We look for the biaxial strain in the (110) plane at which SiSnC2 (P-4m2) has a volume per atom of 12.629 Å³. A deviation of up to 0.050 Å³ is accepted. The calculations use PBEsol in GPAW. The only settings that can be computed are -3, -1.5, 0, +1.5 and +3 %.

The first setting tried is 0 %. The calculation gives 12.885 Å³. The current value is too high. From physics, stretching a crystal usually gives it more volume. The search therefore moves to -3 %. This run gives 12.415 Å³. A linear estimate from the last two runs puts the target near -1.6 %. The closest setting that can be used is -1.5 %. The run there gives 12.654 Å³. That meets the target of 12.629 Å³. No further runs are needed.